The target is a surface energy of 2.569 J/m² for CoNiB2 (Amm2). A deviation of up to 0.010 J/m² is acceptable. We change the thickness of a film with (010) faces and calculate with SevenNet-l3i5 in SevenNet 0.13.0. Keep in mind that only a few settings are available. They are 4.3, 5.7, 7.2 and 8.6 Å.

First we try 7.2 Å. We obtain 2.361 J/m². The value falls short of the target. To learn which way to go, we need another point. At 5.7 Å we obtain 2.390 J/m².

We moved in the right direction, but not far enough. The next run is further on, at 4.3 Å. It gives 2.563 J/m². This is within the tolerance. So the search stops here.

The next table repeats each run from the steps above. The rows follow the order of the runs.

| thickness (Å) | surface energy (J/m²) |
|---|---|
| 7.2 | 2.361 |
| 5.7 | 2.390 |
| 4.3 | 2.563 |